### Searching crystals that contain tin for a target effective electron mass

We search 16 crystals that contain tin for an effective electron mass of 0.295 mₑ, within 0.020 mₑ, calculating one candidate at a time with PBE in GPAW. Earlier calculations give the minimum direct gap of each candidate:

```
candidate          structure  minimum direct gap (eV)
Ge2SnN4               P2_1/m                     0.91
SiGe2SnO8               Cmm2                     1.40
SnSiO3      cubic perovskite                     2.17
BaCdSn2O6                 R3                     1.46
PtSn3S8                 R-3m                     1.14
CdSnS3                   R-3                     0.51
ZrHfGeSnO8               I-4                     3.40
Sr2ZrSnO6             P4/mbm                     2.80
SnSiO4                 F-43m                     2.81
OsSnSe                Pmn2_1                     0.85
BaSnO3                   R32                     1.41
Si14GeSn                Amm2                     0.63
Ge3Sn3N8                 P-6                     0.57
ZrTiSn2O8                I-4                     2.44
MgSnP2                 I-42d                     1.20
GeSnO4                   I-4                     2.95
```

Among crystals that contain tin, a larger minimum direct gap has mostly gone with a larger effective electron mass in earlier results, and the search uses this.

We begin with BaCdSn2O6. Its effective electron mass comes out as 0.218 mₑ. Since the value falls short of the target, SnSiO3 follows, with a larger minimum direct gap of 2.17 eV. It yields 0.300 mₑ. This crystal is therefore the one sought, and the search ends after two runs.